**Adjusting pressure to reach a target lattice parameter c in Zn2Hg2TeSe3 (Pm)**

For Zn2Hg2TeSe3 (Pm), the pressure is varied until the lattice parameter c comes to 7.1675 Å within 0.0200 Å, with each run calculated by PET-MAD-S 1.6+D3(BJ) in UPET. The available settings are 0, 2, 4 and 6 GPa, and runs at settings in between are not possible.

A first run at 0 GPa comes out at 7.2787 Å. So far the result is too high. It is known that pressure usually shortens the lattice parameters. Following this, the search moves to 2 GPa and obtains 7.1728 Å. Being within the tolerance, this result concludes the search.